Screening crystals that contain silicon for a set effective hole mass

Which of 14 crystals that contain silicon has an effective hole mass of 1.0 mₑ, within 0.1 mₑ? We calculate the effective hole mass of one candidate at a time with PBE+D3(BJ) in VASP.

The following table collects the band gap of each candidate, as known from earlier calculations.

```
candidate    structure  band gap (eV)
ZnSiN2            P3m1          0.733
Si3As2O9        P6_3/m          4.841
SiSeS             P3m1          0.589
SiS2          P4_2/nmc          1.542
Ti3Si4SnS16      I-4m2          0.564
ZnSiN2             R3m          0.694
Al2CdSiO6        P-3m1          0.406
Hg6Si2O7          C2/m          1.321
SiGe2CN4O2          P1          3.370
SiO2            I4/mcm          4.766
SiGeN2            P3m1          1.445
SiSb2O5           Imm2          0.599
SiSeS             Pban          1.854
SiGePb2C4         P3m1          0.298
```

For crystals that contain silicon, earlier results link the two properties: where the band gap is larger, the effective hole mass is mostly larger too. That pattern steers the search.

The first candidate is SiGe2CN4O2, and its effective hole mass comes out at 1.6 mₑ. To bring the value down, we try SiSeS (Pban), with a band gap of 1.854 eV, which is smaller. It returns 1.2 mₑ. A linear estimate from the last two results points to a band gap near 1.096 eV. The closest candidate left is Hg6Si2O7, at 1.321 eV, which yields 0.8 mₑ. A linear estimate places the target at a band gap of about 1.587 eV. The candidate nearest to that is SiS2, at 1.542 eV, and it gives 1.0 mₑ. The result meets the target of 1.0 mₑ, so this crystal is the answer.